## Screening crystals of space group Pna2_1 for a target formation energy

We search 8 crystals of space group Pna2_1 for a crystal whose formation energy is -1.01 eV/atom to within 0.03 eV/atom. Each candidate is calculated separately with PET-MAD-S 1.6, using UPET. The following table collects the volume per atom of the candidates, as obtained in earlier calculations.

<table>
<tr><th>candidate</th><th>volume per atom (Å³)</th></tr>
<tr><td>MgSiSb2</td><td>30.25</td></tr>
<tr><td>ScInN2</td><td>14.99</td></tr>
<tr><td>MgGeN2</td><td>11.76</td></tr>
<tr><td>MgSiN2</td><td>10.61</td></tr>
<tr><td>MgSiAs2</td><td>23.58</td></tr>
<tr><td>MgSiP2</td><td>21.08</td></tr>
<tr><td>ZnP2</td><td>19.69</td></tr>
<tr><td>ZnGeN2</td><td>11.35</td></tr>
</table>

We can use a trend from earlier results for crystals of space group Pna2_1: those with a larger volume per atom mostly show a higher formation energy.

First, MgSiSb2 is calculated, with a result of -0.10 eV/atom. This is too high, so we move to a crystal with a smaller volume per atom: ScInN2, with 14.99 Å³. It gives -1.02 eV/atom. This crystal therefore meets the target of -1.01 eV/atom, and the search is complete.